At what thickness of a film with (11-20) faces does the mean nearest-neighbour distance of YGa2 (P6/mmm) reach 2.673 Å, to within 0.002 Å? We answer this with calculations using PET-OMAD-S in UPET. Calculations can only be run at the following settings: 4.2, 6.4, 8.5 and 10.6 Å.

A first run at 10.6 Å yields 2.668 Å.

At the extreme setting the value is too low. With no setting further out to try, the search has to continue on the opposite side, and 8.5 Å is the next candidate. Its result is 2.674 Å. This result is close enough to the target, so no further runs are needed.